Which of the 12 crystals that contain lithium reaches a band gap of 7.105 eV, within 0.200 eV? The candidates are calculated in turn with r2SCAN, using the unnamed code. Earlier calculations give the formation energy for each candidate, as shown below.

```
candidate           formation energy (eV/atom)
Li6Si2SnF18 (P3)                       -3.2399
Li3Al2GaO6 (Cm)                        -2.4592
Li2PbF6 (P321)                         -2.5967
NaLi3C2O6 (P-3m1)                      -1.8419
Li2CO3 (P6_3/mmc)                      -1.8842
Li9Sb2As (Immm)                        -0.7480
Li2GeF6 (P321)                         -2.9649
NaLiCO3 (P6_3/mmc)                     -1.8017
LiYRhSb (F-43m)                        -0.9296
Li9BiSb2 (Immm)                        -0.6955
Li3AlGa2O6 (Cm)                        -2.2348
LiNbO3 (R3c)                           -2.7985
```

Among crystals that contain lithium, a higher formation energy has mostly been found together with a smaller band gap in earlier results. The search makes use of this. For Li2PbF6, taken first, the result is 4.138 eV. The value is below the target, which points to a lower formation energy. Accordingly, Li6Si2SnF18 (formation energy -3.2399 eV/atom) is calculated and gives 7.077 eV. This agrees with the target of 7.105 eV within the tolerance, which identifies the crystal sought after two runs.